Among 12 crystals that contain titanium, we look for one with a bulk modulus of 253.9 GPa within 6.0 GPa. PET-OMAD-S calculations in UPET 0.3.1 handle one candidate after the other.

Earlier calculations give the formation energy of each candidate, listed below.

\begin{tabular}{lr}
\hline
candidate & formation energy (eV/atom) \\
\hline
Ti3WSi4 (Pmm2) & -0.475 \\
HfTiGe2 (Pmma) & -0.527 \\
Hf3Ti2TaN6 (C2/m) & -1.798 \\
TiNbAl12W2 (Pmmm) & -0.279 \\
TiPtGe (half-Heusler) & -0.898 \\
Ti2CdSi (I4/mmm) & -0.316 \\
Hf3Ti3Mo2N4 (C2) & -1.182 \\
HfTiWC3 (P3m1) & -0.666 \\
TiTaSi3Ge (C2) & -0.567 \\
Ti2Zn5Ir (I4/mmm) & -0.283 \\
TiAgSi2 (P4/nmm) & -0.336 \\
Hf3TiNb2N6 (C2/m) & -1.693 \\
\hline
\end{tabular}

For crystals that contain titanium, earlier results link a higher formation energy to a lower bulk modulus in most cases, and the choice of the next candidate follows this trend.

The first candidate is TiNbAl12W2, with a bulk modulus of 127.5 GPa. Too low, so we choose Hf3TiNb2N6, whose formation energy is lower at -1.693 eV/atom. Its result is 257.0 GPa. This crystal meets the target, and the search ends.